This section asks which shear strain between [001] and [110] gives MgO (rock salt) a minimum direct gap of 4.599 eV, within 0.010 eV. Each run is an LDA calculation in SIESTA. Runs can be carried out at 0, +1.8, +3.6 and +5.4 % but not in between or beyond these settings.

The first run, at 0 %, gives 4.844 eV. Next came +1.8 %, which gave 4.769 eV. It was chosen because the first run, made at the outermost setting, had produced a value that was too high, leaving only the settings on one side. A straight line through the last two runs reaches the target at about +5.9 %. The nearest available setting is +5.4 %, which gives 4.601 eV. The result falls within the tolerance, which completes the search in three runs.